Searching crystals with the zinc-blende structure for a target transverse speed of sound

We search 10 crystals with the zinc-blende structure for a transverse speed of sound of 2.21 km/s, within 0.08 km/s, calculating one candidate at a time with PET-OMat-S in UPET.

The mean atomic mass is known for each crystal, and we list it below:

| candidate | mean atomic mass (u) |
|---|---|
| HgSe | 139.78 |
| GePb | 139.91 |
| ZnSe | 72.18 |
| InP | 72.90 |
| TaC | 96.48 |
| GaP | 50.35 |
| BeS | 20.54 |
| InSb | 118.29 |
| BeSe | 43.99 |
| CuBr | 71.72 |

We lean on a trend from earlier results. In crystals with the zinc-blende structure, the ones with a higher mean atomic mass mostly show a lower transverse speed of sound, and that tells us where to look.

Our first calculation, for HgSe, gives a transverse speed of sound of 1.40 km/s. That is too low, so we pick a crystal with a lower mean atomic mass: TaC, at 96.48 u, which gives 2.26 km/s. That is the one we want, so we stop the search after two runs.